At which strain along [0001] under uniaxial stress does the transverse strain of InSb (wurtzite) reach -0.24 %? We allow a tolerance of 0.05 % and find the answer with SCAN calculations in VASP. We cannot choose any setting we like here. The only ones we can run are -2.4, -1.2, +1.2 and +2.4 %.

To start, we run the calculation at -2.4 %. It gives 0.49 %. The value so far is too high. We know that a crystal that is stretched in one direction usually shrinks across it, so the next setting should lie on the side this points to. We try +1.2 %, which gives -0.21 %. This is close enough to the target of -0.24 %, so the search ends after two runs.